Tuning the volume per atom of Si2GeO6 (C2) by strain along [100] under uniaxial stress

Task: find the strain along [100] under uniaxial stress at which the volume per atom of Si2GeO6 (C2) reaches 13.57 Å³, within 0.01 Å³. Calculations with rigid-ion Morse in LAMMPS answer this. Calculations can be set up at -3, -2, -1 and 0 % and at no other settings.

At -3 %, the result is 13.47 Å³. The current value is too low, and stretching a crystal usually gives it more volume. The search therefore moves to -2 %. The result there is 13.56 Å³. The result lies within the tolerance, and no further runs are needed.